For 15 crystals that contain sulfur, the formation energy is calculated successively with rev-vdW-DF2 in Quantum ESPRESSO until one is found with a value of −0.178 eV/atom, within 0.040 eV/atom.

For each candidate the volume per atom is known from prior calculations, as set out below.

| candidate | structure | volume per atom (Å³) |
|---|---|---|
| HgS | P3_221 | 24.29 |
| SnPbSeS | Pm | 26.92 |
| Mo2Sn3S10 | C2/m | 21.16 |
| NbMo3S8 | P-6m2 | 18.25 |
| HfPtSe2S2 | P3m1 | 21.86 |
| NbWSe3S | P3m1 | 20.67 |
| GeBi2Sb2S7 | P3m1 | 24.30 |
| Hf2WTe3S3 | Cm | 23.95 |
| Re3WTe7S | Pm | 24.73 |
| ReW2MoS8 | P-6m2 | 17.85 |
| CdGeS2 | I4/mcm | 25.86 |
| Ge2SeS3 | P3m1 | 20.61 |
| ZrW2S6 | P-3m1 | 19.03 |
| TiMoS4 | P-6m2 | 18.45 |
| PtSnS4 | P3m1 | 21.09 |

Earlier results for crystals that contain sulfur show that those with a larger volume per atom mostly have a higher formation energy, and this tendency guides the choice of candidates.

1. For NbWSe3S, the first candidate, the formation energy is found to be −0.815 eV/atom.
2. This result is too low, so a crystal with a larger volume per atom is taken next: CdGeS2, whose volume per atom is 25.86 Å³. It gives −0.182 eV/atom.

With this value the search is complete, as this crystal meets the requirement.